A search of crystals of space group P31m for a specified volume per atom

The task was to identify which of 12 crystals of space group P31m has a volume per atom of 19.19 Å³ within 0.50 Å³. The volume per atom was computed successively for individual candidates with SCAN in VASP.

The following table gives the known mean atomic mass of each candidate.

```json
[
  {"candidate": "AlGa2In3Sb6", "mean atomic mass (u)": 103},
  {"candidate": "YIn5N6", "mean atomic mass (u)": 62},
  {"candidate": "AlGa2In3N6", "mean atomic mass (u)": 50},
  {"candidate": "ScIn5N6", "mean atomic mass (u)": 59},
  {"candidate": "AlGa2In3P6", "mean atomic mass (u)": 58},
  {"candidate": "Al3B3SbP2N3", "mean atomic mass (u)": 28},
  {"candidate": "AlIn5N6", "mean atomic mass (u)": 57},
  {"candidate": "Mg3SiSn2N6", "mean atomic mass (u)": 35},
  {"candidate": "AlGa2In3As6", "mean atomic mass (u)": 80},
  {"candidate": "Ni2Cu3PtIr3", "mean atomic mass (u)": 120},
  {"candidate": "Al6As3P2N", "mean atomic mass (u)": 39},
  {"candidate": "AlGa3In2As6", "mean atomic mass (u)": 76}
]
```

Among crystals of space group P31m, a higher mean atomic mass has mostly been found together with a larger volume per atom in earlier results, and the selection of candidates was guided accordingly. The calculation for AlGa2In3P6, taken first, gives 22.84 Å³. To lower the result, we selected a crystal with a lower mean atomic mass: Al6As3P2N, at 39 u. Its calculation yields 19.34 Å³. This crystal thus satisfies the target of 19.19 Å³ within the tolerance and is the one sought.